**Tuning the in-plane stress of Sc3InN4 (Cmmm) by biaxial strain in the (001) plane**

Goal: the biaxial strain in the (001) plane at which the in-plane stress of Sc3InN4 (Cmmm) reaches 6.828 GPa, within 0.900 GPa. Calculations use PET-OMat-S in UPET. Calculations can be done for -2.4, -1.2, +1.2 and +2.4 % and for no other settings.

The search starts at -2.4 %, which gives -10.552 GPa. More stretching needs more tensile stress. The value so far is too low. So -1.2 % is tried next. It gives -5.040 GPa. By a straight line through the last two results, the target lies near +1.4 %. +1.2 % is the closest setting available. It yields 4.659 GPa. The value moved toward the target but did not reach it. +2.4 %, further on, gives 9.149 GPa. The target 6.828 GPa lies between the results for +1.2 % and +2.4 %. These two are neighbours among the available settings. Both results are outside the tolerance. The closest is +1.2 %, at 4.659 GPa. Linear interpolation puts the target at about +1.8 %.